## Finding the strain along [1-100] under uniaxial stress at which AlGaIn2O6 (R3) reaches a target mean nearest-neighbour distance

Calculations at the PBEsol level in VASP were used to locate the strain along [1-100] under uniaxial stress at which AlGaIn2O6 (R3) attains a mean nearest-neighbour distance of 1.9539 Å, to within 0.0005 Å. Runs can be carried out only at -2.25, -1.5, -0.75 and 0 %, with no intermediate settings.

The search starts at 0 % with a result of 1.9577 Å. With the current value too high, the choice of the next setting follows from the fact that stretching a crystal usually moves its atoms apart. Accordingly, -0.75 % is calculated next and yields 1.9542 Å. With this result inside the tolerance, the search stops, having taken two runs in total.